For Hf4N3 (I4/mmm), the share of N replaced by C required to bring the volume per atom to 13.6 Å³, within 0.1 Å³, was established by a series of PBE calculations with VASP. The available settings are restricted to 0, 33.3, 66.7, 83.3 and 100 %.

A first run at 83.3 % gave 14.1 Å³. The value was too high. To establish the direction of the change, a further run was carried out at 33.3 %, which gave 13.6 Å³. With this value, the target is reproduced within the tolerance, and the search was terminated.